Matching a wanted volume per atom among crystals of space group P-4m2

We have 11 crystals of space group P-4m2 and want one with a volume per atom of 25.3 Å³, allowing 0.8 Å³. Calculations with MACE-MPA-0+D3(BJ) in MACE 0.3.16 are made for one candidate at a time.

Before any calculation, we already know the mean atomic mass of each candidate, as listed below.

```
candidate      mean atomic mass (u)
ZrHfO4                         55.6
Ga2SbP                         73.0
Ga4Sb2AsP                      78.5
Zr2HfGeO8                      46.8
Al2SbP                         51.7
In2SbP                         95.6
HfVO4                          48.9
Hf4SiGeSn2O16                  54.5
ZnCdTe2                       108.2
Bi2SBr2O                      104.3
InAlSb2                        96.3
```

We let earlier results for crystals of space group P-4m2 guide the choice. In those, a higher mean atomic mass mostly came with a larger volume per atom.

The search opens with InAlSb2. Its volume per atom is 31.6 Å³.

The result is above the target. We therefore try Ga2SbP, with a lower mean atomic mass of 73.0 u, and obtain 24.1 Å³.

Joining the last two results by a straight line, we expect the target at a mean atomic mass near 76.7 u. The closest remaining candidate is Ga4Sb2AsP (78.5 u), which gives 24.8 Å³.

This is the crystal we were looking for, and the search ends here after three runs.